You vary the biaxial strain in the (11-20) plane for ZnS (P6_3mc) until its band gap comes to 1.81 eV within 0.02 eV. The calculations run in VASP 6.6.1 with PBEsol. Only the settings -2.4, -1.2, 0, +1.2 and +2.4 % are available for runs.

The search begins at 0 %, which gives 2.10 eV. This lies too high. To learn which way the value moves, a second run at -2.4 % follows, giving 2.15 eV. The value moved away from the target. You switch to +1.2 % on the other side and get 1.96 eV. Still short of the target, you push on to +2.4 %. The result is 1.81 eV. This lies within the tolerance, so the search stops.